The question here is at which strain along [001] under uniaxial stress the volume per atom of Ca (I4/mmm) reaches 43.094 Å³, within 0.030 Å³. Calculations with MEAM in LAMMPS 22 Jul 2025 are used to answer it. Calculations are available only at the following settings: -2, -1, +1 and +2 %.

At −1 %, the first run gives 42.765 Å³.

With the result too low, we can rely on a simple physical fact: stretching a crystal usually gives it more volume. The setting that this suggests next is +2 %, and it gives 43.187 Å³.

A straight line through the last two runs reaches the target at about +1.3 %. The nearest available setting is +1 %, which gives 43.115 Å³.

That is close enough to the target of 43.094 Å³, and the search stops.